### Searching crystals that contain magnesium for a given band gap

Which of 10 crystals that contain magnesium has a band gap of 3.7 eV, within 0.1 eV? I calculate the band gap with SCAN in VASP 6.6.1, one candidate at a time. I took crystal structures that had already been relaxed with PBEsol. The mean atomic mass is known for all candidates. The table below shows it.

```
candidate          mean atomic mass (u)
MgHg4Te2Se3 (R3m)                 131.9
MgZnGe2O6 (Cm)                     33.1
Mg2OsH6 (Fm-3m)                    27.2
Mg2SiSnSb4 (I-4)                   85.3
MgGaInO4 (Imma)                    39.0
MgZn7Te8 (Pm)                      93.9
MgBi2O5 (Cmcm)                     65.3
Mg2CrWO8 (Amm2)                    34.4
MgCd3Se3S (R3m)                    78.8
Mg2ZnO3 (P-3m1)                    27.0
```

In earlier results for crystals that contain magnesium, the mean atomic mass and the band gap mostly move in opposite directions: a higher mean atomic mass usually means a smaller band gap. I let this guide the search.

1. I start with MgHg4Te2Se3. The calculation gives 0.0 eV.
2. I need a higher value, so I go to a crystal with a lower mean atomic mass. For MgGaInO4, with 39.0 u, I get 2.8 eV.
3. This is too low, so I take a crystal with a lower mean atomic mass next: Mg2ZnO3, whose mean atomic mass is 27.0 u. It gives 3.8 eV.

So this crystal is the one I wanted, and I stop here.